For GeTe (R3m), the aim is to find the biaxial strain in the (11-20) plane at which the band gap comes to 0.57 eV, within 0.01 eV, using HSE06@PBE calculations in GPAW. Relaxed structures were taken from a prior step with PBEsol. Within this work, runs are possible at -1.5, -1, -0.5 and 0 % and at no other settings.

At 0 %, the first run yields 0.65 eV.

A value that is too high at an end of the range leaves just one direction to go. So the search moves to −1 %. This run gives 0.47 eV.

According to a linear estimate from the last two runs, the target lies near −0.44 %. The closest available setting, −0.5 %, gives 0.56 eV.

This is within the tolerance, so the search ends here.